Finding the share of Ga replaced by B that gives GaAs (zinc blende) a chosen volume per atom

The target is a volume per atom of 13.3 Å³ for GaAs (zinc blende), within 0.5 Å³, and the variable to adjust is the share of Ga replaced by B. Each run was a calculation with LDA in GPAW 26.7.0. The calculations were limited to the settings 0, 25, 50, 75 and 100 %. Any answer therefore refers to one of these values rather than to a point in between.

At 0 %, the first calculation gives 22.3 Å³.

The first run used the setting at one end of the available range, and the value it gave was too high. This meant that only the settings on one side of it were left to try, so the next run used 25 %, which gave 19.8 Å³.

A linear estimate from the last two runs puts the target at roughly 90 %, so the next run was at 100 %, the closest setting available. It gives 13.3 Å³.

As this falls within the tolerance, no further runs were needed.